To find which of 12 single layers that contain selenium reaches an electron affinity of 5.35 eV within 0.06 eV, we ran optB88-vdW calculations in VASP 6.6.1, one candidate at a time. The structures used here had been relaxed beforehand with PBE+D3(BJ). Earlier calculations had given the band gap for every candidate, as shown in the following table.

```
candidate   band gap (eV)
Ta2GaBiSe8          0.422
PtSe2               1.303
WMoSe4              1.519
WMoTe2Se2           1.303
GeSnSe4             0.192
PtSnSe4             0.782
ZrHfSe4             0.413
InBiSe3             0.623
InSe                1.583
WSe2                1.633
Bi2Se3              0.957
Sb2Se3              0.624
```

We used a trend from earlier results for single layers that contain selenium: those with a larger band gap mostly have a smaller electron affinity. We started with PtSe2, which gave 4.61 eV. The result fell short of the target, so we went to Sb2Se3, whose band gap of 0.624 eV is smaller. It gave 5.03 eV. Too low. The next candidate, ZrHfSe4, had a smaller band gap of 0.413 eV and came out at 5.31 eV. It was within the tolerance, so this crystal was the one sought and the search stopped.